At which biaxial strain in the (010) plane the maximum atomic spin moment of MnSnBi (Fmmm) reaches 3.046 μB, within 0.004 μB, is determined below by a series of PBE calculations in GPAW. The available runs are restricted to the settings -2.25, -1.5, -0.75 and 0 %.

The first run, at −2.25 %, gives 3.018 μB. Because the initial run was made at the extreme setting and its value was too low, the search could continue in one direction only. At −0.75 % the value is 3.074 μB. From the last two runs, a linear estimate puts the target at approximately −1.50 %. The next run is therefore at −1.5 %, the nearest setting available, and gives 3.046 μB. The result agrees with the target of 3.046 μB within the tolerance, so no further run is needed.